The question in this part is which of 14 crystals of two elements has a maximum zone-centre phonon frequency without LO shift of 880 cm⁻¹, within 20 cm⁻¹, where the maximum zone-centre phonon frequency without LO shift is calculated for one candidate at a time with AM05 in SIESTA 5.4.2.

From earlier calculations, the mean nearest-neighbour distance is available for every candidate, as shown in the following table.

```
candidate,mean nearest-neighbour distance (Å)
GaAs (zinc blende),2.4718
RuSe2 (Pa-3),2.4745
AlSb (Pa-3),2.6559
CoSi (CsCl type),2.3824
InPd5 (P-62m),2.7618
CdTe (zinc blende),2.8372
ZnO2 (Pa-3),1.6895
CoBi (NiAs type),2.6406
Al2Ru (Fddd),2.5708
NiSe (zinc blende),2.2934
ZnAl3 (Cu3Au type),2.7910
NiH (rock salt),1.8329
YCu (CsCl type),2.9493
GaAs (wurtzite),2.4673
```

For crystals of two elements, earlier results indicate that a larger mean nearest-neighbour distance usually goes together with a lower maximum zone-centre phonon frequency without LO shift. This helped in deciding which candidate to try. Starting with GaAs (wurtzite), the maximum zone-centre phonon frequency without LO shift comes out as 267 cm⁻¹. This is too low, so the next candidate should have a smaller mean nearest-neighbour distance: ZnO2, with a mean nearest-neighbour distance of 1.6895 Å, which gives 870 cm⁻¹. Since this result lies within the tolerance, this crystal is the one being looked for, and the search was complete after two runs.